What we want is the biaxial strain in the (11-20) plane at which AuSn (NiAs type) has a Fermi velocity of 11.409 ×10⁵ m/s, give or take 0.020 ×10⁵ m/s. To find it, we run PBEsol calculations in GPAW 26.7.0. Here the choice is fixed in advance: a run is possible at 0, +1, +2 and +3 % and at no other setting.

The first run, at +2 %, gives 11.240 ×10⁵ m/s. The result is too low. To find out which way to go, we need a second point, taken at 0 %, and it comes out at 11.417 ×10⁵ m/s. Close enough to 11.409 ×10⁵ m/s, and the search ends after two runs. If we interpolate between the runs, we'd hit exactly 11.409 ×10⁵ m/s at roughly +0.09 %.